# Finding the shear strain between [100] and [001] at which Ba3Zr2HfO9 (Cmmm) reaches a target minimum direct gap

At which shear strain between [100] and [001] the minimum direct gap of Ba3Zr2HfO9 (Cmmm) comes to 3.28 eV, within 0.01 eV, is settled here by calculations with PBEsol in Quantum ESPRESSO. Within this work, runs are possible at 0, +1.2, +2.4 and +3.6 % and at no other settings.

First, +1.2 % is tried, giving 3.42 eV.

The value is too high. Which way to move is not yet known from one run, so +3.6 % is tried next and gives 3.27 eV.

Since this result is close enough to the target of 3.28 eV, the search ends.